At which strain along [110] under uniaxial stress does the mean nearest-neighbour distance of RhO2 (rutile) reach 1.9377 Å, within 0.0006 Å? This is answered by calculations with LDA in SIESTA 5.4.2. The admissible settings are 0, +0.75, +1.5 and +2.25 %, and no values between them are computed.

A first calculation at 0 % gives 1.9246 Å.

So far the value is too low. It is known that stretching a crystal usually moves its atoms apart. The search therefore moves to +0.75 %, with the result 1.9295 Å.

From a linear estimate based on the last two runs, the target should be reached at roughly +2.01 %. The nearest available setting is +2.25 %, so the next run is made there. It gives 1.9376 Å.

This is within the tolerance, so the search ends.

In order of execution, the runs described above are as follows.

```
strain (%)	mean nearest-neighbour distance (Å)
0	1.9246
0.75	1.9295
2.25	1.9376
```